# Matching a wanted maximum gap near the Fermi level within mercury-doped crystals

Which of 11 mercury-doped crystals has a maximum gap near the Fermi level of 1.554 eV, within 0.060 eV? The maximum gap near the Fermi level is calculated for one candidate at a time with r2SCAN in VASP.

Known from earlier work, the distance to the site's neighbours of each candidate is shown below.

```json
[
  {"candidate": "InP", "crystal structure": "zinc blende", "defect": "Hg-doped, cell of 32 atoms", "mean distance to neighbours (Å)": 2.55},
  {"candidate": "AlGa3O6", "crystal structure": "R3", "defect": "Hg-doped, cell of 40 atoms", "mean distance to neighbours (Å)": 2.24},
  {"candidate": "MgSnP2S6", "crystal structure": "–", "defect": "Hg-doped, sheet, cell of 30 atoms", "mean distance to neighbours (Å)": 2.50},
  {"candidate": "AlIn3O6", "crystal structure": "R3", "defect": "Hg-doped, cell of 40 atoms", "mean distance to neighbours (Å)": 2.33},
  {"candidate": "YScInN3", "crystal structure": "P3m1", "defect": "Hg-doped, cell of 24 atoms", "mean distance to neighbours (Å)": 2.44},
  {"candidate": "Sr3AlAs3", "crystal structure": "Cmce", "defect": "Hg-doped, cell of 28 atoms", "mean distance to neighbours (Å)": 2.70},
  {"candidate": "AlGa2InP4", "crystal structure": "P-42m", "defect": "Hg-doped, cell of 32 atoms", "mean distance to neighbours (Å)": 2.53},
  {"candidate": "MgTe", "crystal structure": "wurtzite", "defect": "Hg-doped, cell of 36 atoms", "mean distance to neighbours (Å)": 2.85},
  {"candidate": "ZnTe", "crystal structure": "P6_422", "defect": "Hg-doped, cell of 24 atoms", "mean distance to neighbours (Å)": 2.84},
  {"candidate": "ScTlS2", "crystal structure": "P6_3/mmc", "defect": "Hg-doped, cell of 32 atoms", "mean distance to neighbours (Å)": 3.19},
  {"candidate": "RbAu", "crystal structure": "CsCl type", "defect": "Hg-doped, cell of 32 atoms", "mean distance to neighbours (Å)": 3.69}
]
```

The choice of candidate follows a pattern seen earlier for mercury-doped crystals. Where the distance to the site's neighbours is larger, the maximum gap near the Fermi level is mostly smaller.

For Hg-doped AlIn3O6, calculated first, the result is 1.833 eV. Too high. The next candidate should have a larger distance to the site's neighbours, so we take Hg-doped MgSnP2S6 (2.50 Å). Its result is 1.567 eV. Its value matches the target of 1.554 eV within the tolerance, so this is the crystal the search looked for.